Selecting among crystals that contain arsenic by their minimum direct gap

The question addressed here is which of 9 crystals that contain arsenic reaches a minimum direct gap of 0.27 eV, allowing a deviation of 0.04 eV. Candidates were calculated singly with PBEsol in the unnamed plane-wave code.

For every candidate, the mean atomic mass is known beforehand and given below.

| candidate | mean atomic mass (u) |
|---|---|
| Na4HgAs2 (R-3m) | 63 |
| Al4Ga4As5P3 (Pm) | 53 |
| Ga2AsP (Pm) | 61 |
| Ga3SbAsP (Imm2) | 73 |
| KAsO2 (R-3m) | 37 |
| AlAs (zinc blende) | 51 |
| Al2In3As2P3 (R3m) | 64 |
| CaGaAsO (P6_3mc) | 50 |
| Al4In3As4P3 (R3m) | 60 |

In earlier results for crystals that contain arsenic, crystals with a higher mean atomic mass have mostly shown a smaller minimum direct gap. This observation is used to choose among the candidates.

The first candidate is CaGaAsO, whose minimum direct gap comes out as 1.62 eV. The next candidate is Ga3SbAsP, selected for its higher mean atomic mass of 73 u, since the previous value was too high. Its result is 0.26 eV. This is the crystal that was looked for, and the search concludes after two runs.